Finding the share of S replaced by Se that gives TaCu3S4 (P-43m) a specified formation energy

The task is to find the share of S replaced by Se at which the formation energy of TaCu3S4 (P-43m) reaches -0.60 eV/atom, within 0.01 eV/atom. This is answered by calculations with PBEsol in GPAW 26.7.0. The settings for which runs can be made are limited to 0, 25, 50, 75 and 100 %. Values between or beyond these cannot be calculated.

At 50 %, the first calculation yields -0.56 eV/atom. The value is too high, and with only one run the direction is undetermined. The second run, at 100 %, gives -0.48 eV/atom. A linear estimate from the last two results places the target at about 25 %. The closest setting available, 25 %, gives -0.60 eV/atom. This result is acceptable within the tolerance, which ends the search.